## A search of crystals that contain silver for a specified formation energy

Which of 12 crystals that contain silver has a formation energy of -0.624 eV/atom, within 0.070 eV/atom? We calculated the formation energy with PBE in ABINIT, one candidate at a time. Below, each candidate is listed together with its known mean atomic mass.

| candidate | structure | mean atomic mass (u) |
|---|---|---|
| LiAg2 | P-3m1 | 74.23 |
| NaAgCl2 | P3m1 | 50.44 |
| Ag2I3 | R-3c | 119.29 |
| Al5AgSe8 | F-43m | 62.47 |
| Cs4AgF5 | C2/m | 73.45 |
| Rb3K3Ag2O2 | P-4m2 | 62.14 |
| Li6AgBiO6 | R-3m | 32.46 |
| AgSn2 | fluorite | 115.10 |
| AlGaAg2S4 | Aem2 | 55.09 |
| TaAgO3 | R-3c | 67.36 |
| CuAgO | Cmme | 62.47 |
| Al3CuAg3Pt | P4mm | 82.90 |

For crystals that contain silver, earlier results indicate that the formation energy is mostly higher where the mean atomic mass is higher. The search made use of this relation.

For LiAg2, the first candidate, the calculation yields -0.126 eV/atom. Since the result is too high, AlGaAg2S4, whose mean atomic mass is lower at 55.09 u, was calculated next, giving -0.587 eV/atom. This agrees with the target of -0.624 eV/atom within the tolerance, so this crystal is the one sought, identified after two runs.